# Finding the share of Sn replaced by Si at which Sn (I4_1/amd) reaches a target density of states near the Fermi level

This section seeks the share of Sn replaced by Si that brings the density of states near the Fermi level of Sn (I4_1/amd) to 0.420 states/eV per atom, within 0.002 states/eV per atom. The calculations are done with PBEsol in VASP. Only the settings 0, 25, 62.5, 75 and 100 % were available for the runs.

Starting at 100 %, the calculation gives 0.384 states/eV per atom.

Because the opening run already used the outermost setting and came out too low, the search could move in one direction only. The next run used 62.5 %, with the result 0.421 states/eV per atom. Here the tolerance is met, and the search stops after two runs in total.